Using VASP 6.6.1 and r2SCAN, the substitution energy of 10 platinum-doped crystals that contain oxygen is calculated candidate by candidate until one reaches 9.872 eV within 0.400 eV.

The change in volume per atom of each candidate is known from earlier calculations and is listed in the table below.

| candidate | crystal structure | defect | change in volume (%) |
|---|---|---|---|
| LiNbO3 | R3c | Pt-doped, cell of 40 atoms | -0.878 |
| ZnO | zinc blende | Pt-doped, cell of 32 atoms | 1.745 |
| IrO2 | rutile | Pt-doped, cell of 24 atoms | 0.265 |
| PbTiO3 | P4mm | Pt-doped, cell of 30 atoms | 1.399 |
| Cu2O | Pn-3m | Pt-doped, cell of 24 atoms | 1.194 |
| TiO2 | I4_1/amd | Pt-doped, cell of 30 atoms | 0.882 |
| ZrO2 | P2_1/c | Pt-doped, cell of 24 atoms | -0.282 |
| Ba6Ni5O15 | R32 | Pt-doped, cell of 26 atoms | 2.624 |
| SrTiO3 | cubic perovskite | Pt-doped, cell of 40 atoms | 0.389 |
| WO3 | P4/nmm | Pt-doped, cell of 32 atoms | -0.563 |

For platinum-doped crystals that contain oxygen, a larger change in volume per atom mostly goes with a lower substitution energy, as earlier results show. We use this to choose.

For Pt-doped Ba6Ni5O15, the first candidate, the result is 0.736 eV.

As the value falls short of the target, the next candidate should have a smaller change in volume per atom. This is Pt-doped IrO2, at 0.265 %, which gives 1.072 eV.

Too low, then. Next is Pt-doped LiNbO3, whose change in volume per atom of -0.878 % is smaller, and it yields 9.806 eV.

Here we have found the crystal in question, and no further run is needed.